Searching crystals of two elements for a target Young's modulus

This search asks which of 9 crystals of two elements has a Young's modulus of 98 GPa to within 9 GPa. Candidates are calculated one by one with SevenNet-l3i5+D3(BJ), using SevenNet 0.13.0. Here are the formation energies of the candidates, from calculations done before.

| candidate | formation energy (eV/atom) |
|---|---|
| WS2 (R3m) | -0.97 |
| HfO2 (Pca2_1) | -3.61 |
| ZrSe2 (CdI2 type) | -1.32 |
| ZnS (wurtzite) | -0.87 |
| Sb2Te3 (Pnma) | -0.09 |
| PBr3 (P6_3) | -0.58 |
| HfO2 (P2_1/c) | -3.63 |
| ZnO (wurtzite) | -1.45 |
| CsN3 (P4/mmm) | -0.28 |

For crystals of two elements, earlier results suggest that as the formation energy rises, the Young's modulus tends to fall. That helps in choosing which candidate to try.

First we calculate ZrSe2 and obtain 52 GPa. We need a higher value, so we choose ZnO with its lower formation energy of -1.45 eV/atom. It gives 102 GPa. So this is the crystal that matches the target of 98 GPa, and the search ends.